Strain along [0001] under uniaxial stress needed for the target mean nearest-neighbour distance of ZrNb2V3N6 (P3m1)

Using RPBE in VASP 6.6.1, we search for the strain along [0001] under uniaxial stress at which the mean nearest-neighbour distance of ZrNb2V3N6 (P3m1) equals 2.1662 Å within 0.0007 Å. The available settings are limited to -1, 0, +1 and +2 %.

The first result, at +1 %, is 2.1612 Å.

The value so far is too low. Since stretching a crystal usually moves its atoms apart, the next run used +2 %, which gave 2.1664 Å. The target, 2.1662 Å, is met within tolerance. Search complete.